## Finding the share of Te replaced by Se that gives MgTe (wurtzite) a chosen volume per atom

The question is which share of Te replaced by Se brings the volume per atom of MgTe (wurtzite) to 33.61 Å³, within 0.40 Å³. Runs with PET-OMAD-S in UPET are used to find it. Each calculation must use one of the settings 0, 25, 50, 75 and 100 %. Settings outside this list are not available.

A first calculation is made at 75 %. It yields 27.82 Å³. Since the value is too low and one run gives no direction, the next run is at 25 %. It yields 31.39 Å³.

The target has not yet been reached in this direction. Continuing to 0 % gives 33.34 Å³. This value is within the tolerance. The search ends after three runs.